The in-plane stress of AlAgS2 (I-42d) should come to 0.7 GPa, give or take 0.1 GPa. We vary the biaxial strain in the (100) plane and compute the in-plane stress with HSE06 in VASP 6.6.1. Calculations exist for -2, -1, +1 and +2 % and for no other settings.

We start at −1 %. The result is −0.7 GPa.

The value so far is too low. Since more stretching needs more tensile stress, the next setting is +1 %. It gives 0.7 GPa.

That matches 0.7 GPa within the tolerance, and the search is done.